The question is which of 10 crystals of two elements has a shear modulus within 4.0 GPa of 45.9 GPa. r2SCAN calculations in VASP are done for one candidate at a time.

The table below lists the volume per atom of each candidate, taken from earlier calculations.

| candidate | structure | volume per atom (Å³) |
|---|---|---|
| BiO2 | C2/c | 14.30 |
| AgPt3 | Cu3Au type | 15.67 |
| AlP | WC type | 16.56 |
| Pt3Ru | Cu3Au type | 14.87 |
| CsBr | CsCl type | 40.46 |
| YS | rock salt | 21.06 |
| Si7Pb | Pm | 22.07 |
| OsP2 | Pnnm | 14.79 |
| CaHg | CsCl type | 26.62 |
| LaGe3 | Cu3Au type | 21.88 |

For crystals of two elements, earlier results indicate that the shear modulus is mostly lower when the volume per atom is larger. This rule guided the next choice.

The first calculation is for AlP and gives 32.8 GPa. The result is too low, so a crystal with a smaller volume per atom is chosen next: BiO2, with 14.30 Å³. It gives 46.3 GPa. This crystal is therefore the one that was looked for.